**Setting the maximum atomic spin moment of Mn3SnN (R-3m) by way of the biaxial strain in the (0001) plane**

The aim is to find the biaxial strain in the (0001) plane at which Mn3SnN (R-3m) has a maximum atomic spin moment of 2.73 μB, to within 0.01 μB. The runs use PBE in VASP. The choice is limited to 0, +0.8, +1.6 and +2.4 %. Settings in between can't be run.

Run one is at 0 % and yields 2.62 μB.

Too low on the first run, at the edge of the range. Only one direction is left to search. With +0.8 %, the result is 2.67 μB.

The last two runs, joined by a straight line, point to about +1.76 %. So the next run is at +1.6 %, the nearest setting available, and it gives 2.73 μB.

This meets the target, and we stop.